Using PBEsol in VASP, I searched for the pressure that brings the lattice parameter c of LiMg2Mn3O8 (R3m) to 14.0832 Å, within 0.0200 Å. The available settings are 0, 5, 10 and 15 GPa. No runs are possible between or beyond these values.

At 0 GPa, the first run gave 14.5071 Å. The current value is too high. Pressure usually shortens the lattice parameters, so I chose 10 GPa as the next setting. It gave 14.1965 Å. A linear estimate from the last two runs points to about 13.6 GPa. I used 15 GPa, the closest available setting, and it gave 14.0730 Å. Since this lies within the tolerance, no further runs were needed. The search took three runs in total.